Which of 12 crystals that contain phosphorus has a density of 5.8 g/cm³, within 0.2 g/cm³? To answer this, the candidates are calculated one at a time with SevenNet-l3i5 in SevenNet 0.13.0.

The table below lists the mean atomic mass of each candidate. These values are already known.

| candidate | structure | mean atomic mass (u) |
|---|---|---|
| Ga3AsP2 | I-4m2 | 57.67 |
| ZnAlPS | R3m | 38.85 |
| Hf4Ni3P8 | P-4m2 | 75.86 |
| Ni3Sb2PCl | C2 | 69.43 |
| AlGa5P6 | P3m1 | 46.79 |
| Cd4Si3GeAs4P4 | P1 | 64.38 |
| AlGaPN | Pmm2 | 35.42 |
| NbMnP | Pnma | 59.61 |
| Al3InAs3P | Amm2 | 56.44 |
| Ba3Na3Bi2P | P-6 | 103.32 |
| Mg2Zn2Si4P5N3 | P1 | 30.54 |
| Nb4AsP3 | Pmm2 | 67.43 |

For crystals that contain phosphorus, a higher mean atomic mass mostly goes with a higher density. The search uses this as a guide.

Cd4Si3GeAs4P4 is the first candidate. Its density is 4.5 g/cm³.

The value is too low. So the search moves to a higher mean atomic mass. The next candidate is Hf4Ni3P8 (75.86 u), which gives 8.5 g/cm³.

On a straight line through the last two points, the target lies at a mean atomic mass of about 68.11 u. Nb4AsP3, with 67.43 u, is nearest among those left. Its result is 6.7 g/cm³.

The wanted mean atomic mass lies between 64.38 u and 67.43 u, judging by the results and the rule that guided the search. No untried candidate falls in this range. The search therefore ends here, after three runs. The closest value was 6.7 g/cm³, for Nb4AsP3.